Which of 13 crystals that contain fluorine has a Young's modulus of 34.47 GPa, within 3.00 GPa? The Young's modulus is calculated with PET-OMAD-S in UPET 0.3.1, one candidate at a time.

Earlier calculations give the volume per atom for each candidate. The values are listed below.

<table>
<tr><th>candidate</th><th>structure</th><th>volume per atom (Å³)</th></tr>
<tr><td>CaAgTeF</td><td>P4/nmm</td><td>20.123</td></tr>
<tr><td>Li6H5F</td><td>C2/m</td><td>7.911</td></tr>
<tr><td>RbZnF3</td><td>cubic perovskite</td><td>13.862</td></tr>
<tr><td>CaZnAsF</td><td>P4/nmm</td><td>16.901</td></tr>
<tr><td>CdSnF6</td><td>R-3</td><td>15.616</td></tr>
<tr><td>RbKMg2F6</td><td>Fm-3m</td><td>13.071</td></tr>
<tr><td>SrIF</td><td>P4/nmm</td><td>26.254</td></tr>
<tr><td>NaPF6</td><td>Fm-3m</td><td>15.225</td></tr>
<tr><td>K2MgZnF6</td><td>Fm-3m</td><td>13.022</td></tr>
<tr><td>NaSbF6</td><td>Fm-3m</td><td>18.788</td></tr>
<tr><td>CaZnSbF</td><td>P4/nmm</td><td>19.387</td></tr>
<tr><td>Co2PF</td><td>R-3m</td><td>9.967</td></tr>
<tr><td>SrNiF6</td><td>R-3m</td><td>12.065</td></tr>
</table>

Among crystals that contain fluorine, those with a larger volume per atom mostly have a lower Young's modulus. We use this trend to choose the next candidate.

First comes K2MgZnF6. The calculated Young's modulus is 101.27 GPa.

The result is above the target, so we pick a crystal with a larger volume per atom. This is CaAgTeF, with 20.123 Å³. It yields 60.61 GPa.

By a linear estimate, the target corresponds to a volume per atom of about 24.688 Å³. Among those left, SrIF (26.254 Å³) is closest. The calculation gives 35.03 GPa.

This crystal is the one we were looking for. The search ends after three runs.